# Point defects in crystals that contain selenium: selection by change in volume per atom

Sought: a crystal, out of 8 point defects in crystals that contain selenium, whose change in volume per atom is within 0.20 % of -1.14 %. Method: N12. Program: VASP 6.6.1. One candidate per run.

The candidates and their distance to the site's neighbours, taken from earlier calculations:

```
candidate   crystal structure                                                                 defect  mean distance to neighbours (Å)
MgZnSe2                    Cm  Ni-doped, +0.8% biaxial strain in the (10-10) plane, cell of 32 atoms                           2.3987
Cu2ZnSnSe4                I-4                                             Mn-doped, cell of 32 atoms                           2.3665
ZnCd5Se2S4                 Cm                                             Br-doped, cell of 24 atoms                           2.8381
Ga2CuAsSe2              I-4m2                                             Ge-doped, cell of 54 atoms                           2.3860
Cu2GeSe2S              Cmc2_1                                              N-doped, cell of 36 atoms                           1.9459
ScInSe2                   R3m                                             Br-doped, cell of 28 atoms                           2.7772
Cu2HgSnSe4              I-42m                                             Bi-doped, cell of 40 atoms                           2.7630
HgSe              zinc blende                                             In-doped, cell of 32 atoms                           2.6255
```

The selection uses a trend seen in earlier results for point defects in crystals that contain selenium: a larger distance to the site's neighbours mostly comes with a larger change in volume per atom.

1. Starting with Bi-doped Cu2HgSnSe4 gives 1.01 %.
2. Above target, so the next choice is Ge-doped Ga2CuAsSe2, with a smaller distance to the site's neighbours of 2.3860 Å. It yields -0.04 %.
3. A straight line through the last two results puts the target at a distance to the site's neighbours of about 1.9910 Å. Of the remaining candidates, N-doped Cu2GeSe2S comes nearest (1.9459 Å). It gives -2.99 %.
4. This is too low, so a crystal with a larger distance to the site's neighbours is next: Mn-doped Cu2ZnSnSe4, with a distance to the site's neighbours of 2.3665 Å. It gives -2.40 %.

Search ended without a match. From the results obtained and the search rule, the wanted crystal should have a distance to the site's neighbours between 2.3665 Å and 2.3860 Å. No untried candidate falls in this interval. Closest result: Ge-doped Ga2CuAsSe2, with -0.04 %.